Locating a desired maximum zone-centre phonon frequency without LO shift among crystals that contain titanium

This section looks among 17 crystals that contain titanium for one whose maximum zone-centre phonon frequency without LO shift lies within 20.00 cm⁻¹ of 310.34 cm⁻¹. Each candidate was calculated in turn with MACE-MPA-0 in MACE.

For each candidate, the volume per atom was already available from earlier calculations. These values are as follows.

```
candidate              volume per atom (Å³)
TiZnAg2O4 (P-3m1)                     12.81
Ti2Mo2CN3 (P3m1)                      10.07
Ti3NbB4 (Pm)                          10.81
Ti4In2NO (P-3m1)                      14.53
TiNbSi2Ge2 (F222)                     15.30
ScTi6Nb (P-6m2)                       17.86
LaTi2FeO6 (I-42m)                     11.68
Ti2NiMo (P4/mmm)                      14.84
HfTiTe4 (Cmmm)                        30.53
TiNbTe2Se2 (Pm)                       27.24
TiMoSi (half-Heusler)                 17.24
Ti2TaWN4 (P3m1)                       10.04
ZrHf2Ti3N6 (Cm)                       10.89
TiTaSi (half-Heusler)                 18.35
HfTiNb2Si8 (Imm2)                     15.12
TiPt4Si3 (Pm)                         15.81
La2TiNiS6 (Fm-3m)                     20.28
```

In earlier results for crystals that contain titanium, those with a larger volume per atom mostly had a lower maximum zone-centre phonon frequency without LO shift. I relied on this when choosing the next candidate.

I began with Ti2Mo2CN3, which gave 551.60 cm⁻¹.

With the result too high, a larger volume per atom was called for, and TiTaSi (18.35 Å³) came next, giving 310.33 cm⁻¹.

That places the crystal within the tolerance, and the search among the candidates ended there.